# A target band gap among crystals that contain zinc

Here the search runs over 10 crystals that contain zinc. The aim is a band gap of 0.918 eV, within 0.100 eV, and each candidate is calculated separately with HSE06 in VASP.

For each candidate, the mean nearest-neighbour distance is already known from previous calculations, and the table below gathers them.

```
candidate    structure  mean nearest-neighbour distance (Å)
ZnAg2SnS4        I-42m                               2.4251
ZnCuAgSiSe4        I-4                               2.3821
ZnBeSe2          I-42d                               2.2959
ZnCu2GeS4           P1                               2.2610
CsZnP            P-6m2                               2.8433
Zn3Hg2Se4S         R3m                               2.4706
Mg5ZnO6          P-6m2                               2.0104
Mg4ZnCdO6        P-3m1                               2.1314
BaZnO2            R-3m                               1.9923
ZnHg2PbSe4         R3m                               2.6417
```

Among crystals that contain zinc, a larger mean nearest-neighbour distance has mostly gone together with a smaller band gap in earlier results, and the search makes use of this. We begin with ZnAg2SnS4 and obtain 1.442 eV. Since the value is too high, the next candidate is Zn3Hg2Se4S, with a larger mean nearest-neighbour distance of 2.4706 Å. Its result is 0.929 eV. This crystal satisfies the search, which ends here after two runs.